Matching a wanted longitudinal speed of sound within crystals of space group C2/m

There are 13 candidates, all crystals of space group C2/m. The goal is a longitudinal speed of sound of 4.92 km/s, with a tolerance of 0.20 km/s. Calculations use SevenNet-l3i5 in SevenNet, one crystal at a time. Each candidate has a volume per atom from earlier calculations. These are listed below.

| candidate | volume per atom (Å³) |
|---|---|
| AlIn6N7 | 12.495 |
| Ca2ZrTeO6 | 13.908 |
| Zr2Ti3N5 | 10.726 |
| K8NbGaO8 | 20.574 |
| Ca2HfTeO6 | 13.661 |
| Cd4PbS5 | 22.034 |
| Na8NbGaO8 | 15.569 |
| Sr2BiSbO6 | 15.286 |
| WMo3Si8 | 13.628 |
| Rb8NbGaO8 | 23.323 |
| NaZr2BiO6 | 17.123 |
| Ti2Cr2C3 | 10.480 |
| YSc4AlN6 | 11.649 |

Earlier results cover crystals of space group C2/m. In these, the longitudinal speed of sound is mostly lower where the volume per atom is larger. The search uses this as a guide.

1. The first candidate is WMo3Si8. Its longitudinal speed of sound comes out at 6.86 km/s.
2. That is too high. The next candidate has a larger volume per atom: Na8NbGaO8, at 15.569 Å³. It gives 4.61 km/s.
3. The linear estimate calls for a volume per atom near 15.302 Å³. The closest remaining candidate is Sr2BiSbO6, with 15.286 Å³. The result is 5.23 km/s.

The search ends without a match. Based on the results so far and the rule that guided the search, the wanted crystal should have a volume per atom between 15.286 Å³ and 15.569 Å³. No untried candidate falls in that range. The closest result was that of Na8NbGaO8, at 4.61 km/s.